Arsenic-doped crystals: looking for a chosen change in volume per atom

Among 8 arsenic-doped crystals, we want one whose change in volume per atom comes to −0.50 %, within 0.10 %. Calculations run one candidate at a time with r2SCAN+rVV10 in VASP 6.6.1. Earlier calculations give the distance to the site's neighbours of each candidate, listed below.

| candidate | crystal structure | defect | mean distance to neighbours (Å) |
|---|---|---|---|
| W3MoTe4Se4 | Pm | As-doped, cell of 24 atoms | 2.6101 |
| TiMoSe2S2 | P3m1 | As-doped, cell of 24 atoms | 2.5347 |
| SnBiSbSe4 | R3m | As-doped, cell of 28 atoms | 2.9615 |
| Si3C | P-4m2 | As-doped, +1.2% biaxial strain in the (001) plane, cell of 32 atoms | 2.3304 |
| WTe2 | P6_3/mmc | As-doped, cell of 24 atoms | 2.5238 |
| HfTiS4 | P-3m1 | As-doped, cell of 24 atoms | 2.5688 |
| SnSb2Te2Se2 | R3m | As-doped, cell of 28 atoms | 2.7634 |
| NbWTe3S | P3m1 | As-doped, cell of 24 atoms | 2.5468 |

Earlier results for arsenic-doped crystals show that those with a larger distance to the site's neighbours mostly have a smaller change in volume per atom, which helps choose where to look next. The search begins with As-doped SnSb2Te2Se2. Its change in volume per atom is −2.68 %. Below the target. As-doped TiMoSe2S2 has a smaller distance to the site's neighbours, 2.5347 Å, and gives −0.03 %. The linear estimate from the last two results is a distance to the site's neighbours of about 2.5753 Å. We take As-doped HfTiS4, at 2.5688 Å the nearest one left, and get −0.49 %. That fits the target of −0.50 %, so this crystal is the answer.